**Search for the biaxial strain in the (0001) plane at which MgZnSeS (P3m1) reaches a given mean nearest-neighbour distance**

Goal: a mean nearest-neighbour distance of 2.452 Å for MgZnSeS (P3m1), within 0.002 Å, by varying the biaxial strain in the (0001) plane. All runs use PBE in GPAW. Each run must use one of the following settings: -1.5, 0, +1.5 and +3 %.

A first run at −1.5 % yields 2.439 Å. It is known that stretching a crystal usually moves its atoms apart. As the value so far is too low, +1.5 % is chosen next and yields 2.467 Å. The linear estimate from the last two runs is about −0.1 %. The next run uses the nearest available setting, 0 %, and gives 2.453 Å. The tolerance is met, which completes the search after three runs.